### Locating a crystal of specified elastic constant C33 among crystals of space group I-42d

This entry seeks a crystal with an elastic constant C33 of 66.65 GPa, within 3.00 GPa, among 8 crystals of space group I-42d. Each candidate is calculated in turn with SevenNet-l3i5, using SevenNet. Earlier calculations give the volume per atom of every candidate, as set out in the following table.

<table>
<tr><th>candidate</th><th>volume per atom (Å³)</th></tr>
<tr><td>MgSiP2</td><td>21.2</td></tr>
<tr><td>CdSiAs2</td><td>24.8</td></tr>
<tr><td>CuGeP2</td><td>19.2</td></tr>
<tr><td>MgSiAs2</td><td>24.1</td></tr>
<tr><td>MgSiN2</td><td>10.8</td></tr>
<tr><td>CdSnAs2</td><td>29.5</td></tr>
<tr><td>Mg2GeO4</td><td>12.5</td></tr>
<tr><td>ZnSnAs2</td><td>26.4</td></tr>
</table>

Among crystals of space group I-42d, a larger volume per atom has mostly gone with a lower elastic constant C33 in earlier results, and the choice is guided by this.

CuGeP2 is taken first. Its elastic constant C33 is 114.91 GPa.

The result exceeds the target. The next candidate is therefore CdSiAs2, whose volume per atom is larger at 24.8 Å³, and it yields 67.05 GPa.

The result falls within the tolerance of the target, so this is the crystal being sought.